Candidates come from a set of 10 crystals of space group Cm, and r2SCAN calculations in VASP 6.6.1 give the maximum atomic spin moment of each in turn until one reaches 1.89 μB, within 0.06 μB. A relaxation with PBEsol precedes these calculations and supplies the crystal structures. The following table lists the density of states near the Fermi level for each candidate, taken from earlier calculations.

| candidate | DOS within 0.2 eV of the Fermi level (states/eV per atom) |
|---|---|
| Fe3CoPt3 | 0.702 |
| Fe3CoNi3 | 0.829 |
| NbVSe5 | 0.291 |
| FeNi3B4 | 0.329 |
| CoCu5Pt | 0.414 |
| CoNi2Ag3 | 0.732 |
| CoNiPt2 | 0.903 |
| CoNi2Cu3 | 0.643 |
| FePt3B4 | 0.310 |
| AlCo | 0.585 |

The choice follows a trend in earlier results for crystals of space group Cm: where the density of states near the Fermi level is higher, the maximum atomic spin moment is mostly larger as well.

The search begins with AlCo. Its maximum atomic spin moment comes out at 1.32 μB. The result lies below the target. We move to a higher density of states near the Fermi level and take CoNi2Ag3 (0.732 states/eV per atom), which yields 1.97 μB. Joining the last two results by a straight line gives a density of states near the Fermi level of roughly 0.714 states/eV per atom. We take Fe3CoPt3 (0.702 states/eV per atom), the nearest candidate left, and obtain 3.10 μB. The result for Fe3CoPt3 moves away from the target, against the rule of thumb, so the density of states near the Fermi level does not decide the outcome alone. The search continues. To bring the result down toward the target, we choose a lower density of states near the Fermi level: CoNi2Cu3 with 0.643 states/eV per atom, giving 1.90 μB. This crystal matches the target of 1.89 μB, so no further candidate is needed.